This section searches 9 crystals of space group R3m that contain arsenic for an elastic constant C11 of 98.3 GPa within 2.0 GPa, calculating one candidate after another with PET-OMat-S in UPET 0.3.1. Values of formation energy for the candidates, from earlier calculations:

```
candidate	formation energy (eV/atom)
Al4CdAs4S	-0.5253
AlBSbAs	0.0314
AlGa4Sb2As3	-0.2319
In7As5P2	-0.2271
MgPtAs2	-0.0972
In5B2As3P4	0.1523
Ga4In4BiSb3As4	-0.1733
Li4CuAgAs2	-0.4733
In5Sb2As2P	-0.1510
```

For crystals of space group R3m that contain arsenic, earlier results indicate that the elastic constant C11 is mostly lower where the formation energy is higher. The search uses this as a guide.

Run 1: Li4CuAgAs2, 111.4 GPa.

Too high. Next: AlGa4Sb2As3, with a higher formation energy (−0.2319 eV/atom). Result: 97.3 GPa.

The tolerance is met, and this crystal is the one looked for. The search took two runs.